This section determines the biaxial strain in the (001) plane at which the density of CoNi2IrSi4 (Pm) reaches 7.780 g/cm³, within 0.030 g/cm³. The answer is obtained from PBE calculations in CP2K. The available runs are restricted to the settings -3, -1.5, 0, +1.5 and +3 %.

The initial run is made at +3 % and gives 7.550 g/cm³. The last value was too low. Because stretching a crystal usually lowers its density, the search continued at +1.5 %, where the value is 7.672 g/cm³. A linear estimate from the last two runs places the target near +0.2 %. The closest setting available, 0 %, yields 7.800 g/cm³. The result agrees with the target of 7.780 g/cm³ within the tolerance, so no further run is needed.